Using LDA in SIESTA, I compute the lattice parameter a of one candidate after another among 9 crystals of space group Immm that contain nitrogen until one is at 3.0919 Å to within 0.0100 Å.

Known beforehand for all candidates: the mean atomic mass, as follows.

```
candidate,mean atomic mass (u)
Sc4InN5,36.47
Sc2AlN3,26.49
Zr3CN2,52.28
Sc2InN3,41.13
In3Sb2N,100.33
YAl2N3,30.82
Al2BN3,17.80
Sc3Al2N5,25.89
Ti2MoN3,38.95
```

For crystals of space group Immm that contain nitrogen, earlier results suggest that when the mean atomic mass is higher, the lattice parameter a is mostly larger as well. That guides my next pick. I started with Ti2MoN3 and got 2.9469 Å. Below target. Next candidate: Zr3CN2, mean atomic mass 52.28 u, which is higher. It gives 3.2378 Å. Linear estimate: mean atomic mass about 45.59 u. Nearest remaining: Sc2InN3, 41.13 u. Result: 3.1986 Å. I am closing this search without a match. Going by the results so far and the rule I used to pick candidates, the crystal I want should have a mean atomic mass between 38.95 u and 41.13 u, but none of the untried candidates falls in that range. The closest I got, after three runs, was 3.1986 Å, for Sc2InN3.